Finding the share of Ga replaced by In that gives AlGa3O6 (Cm) a target effective electron mass

Goal: an effective electron mass of 0.267 mₑ (tolerance 0.004 mₑ) for AlGa3O6 (Cm), by adjusting the share of Ga replaced by In. Method: PBE in SIESTA. The geometries come from a prior relaxation with PBEsol. My runs are restricted to a fixed set of settings, namely 0, 33.3, 66.7 and 100 %.

I began with a run at 0 %, which gave 0.278 mₑ. I started at the end of the available range and got a value that was too high. That leaves only the settings on one side, and I continued with 33.3 %, which gave 0.258 mₑ. I found no setting that gives 0.267 mₑ within the tolerance. The settings 0 % and 33.3 % are adjacent, and their results lie on either side of the target without reaching it. Of the two, 33.3 % comes closest with 0.258 mₑ. Interpolating linearly, the target would be reached at about 18 %.